For SiO2 (P3_121), the biaxial strain in the (0001) plane is varied until the minimum direct gap is within 0.01 eV of 6.61 eV. The runs use r2SCAN in Quantum ESPRESSO 7.5. The crystal structures were relaxed with PBE before these calculations. No runs can be made at settings other than -2, -1, 0, +1 and +2 %.

A first run at 0 % yields 6.53 eV. A second run at +1 % is needed to establish the direction, since the first value is too low. It gives 6.48 eV. Fitting a straight line to the last two results puts the target near −1.6 %. The run is made at −2 %, the nearest available setting, giving 6.61 eV. With this result the target of 6.61 eV is met within the tolerance, after three runs in total.